### Finding the share of Sr replaced by Li that gives Sr (bcc) a target mean nearest-neighbour distance

Question: at which share of Sr replaced by Li does the mean nearest-neighbour distance of Sr (bcc) reach 4.067 Å, within 0.050 Å? Calculations with PBEsol in VASP answer it. Runs are available only at 0, 25, 50, 75 and 100 %.

Run 1 at 50 % gives 3.626 Å. The result is too low. One point does not give a direction. So the next run is at 0 %, giving 4.045 Å. This is within the tolerance. The search ends.